The aim of this search is to find the pressure at which the lattice parameter b of TiSi2O6 (C2) reaches 4.6467 Å, within 0.0200 Å. Each run is a PBE calculation in Quantum ESPRESSO. Calculations are possible at 0, 2.5, 5, 7.5 and 10 GPa. Settings in between these values are not covered.

The starting point is 0 GPa, and the result there is 5.0497 Å. So far the value is too high. It is known that pressure usually shortens the lattice parameters, and this points to 5 GPa as the next setting. The run there returns 4.7359 Å. A straight line through the last two runs reaches the target at about 6.4 GPa. The nearest available setting is 7.5 GPa, which gives 4.6452 Å. That is close enough to the target of 4.6467 Å, and the search stops after three runs.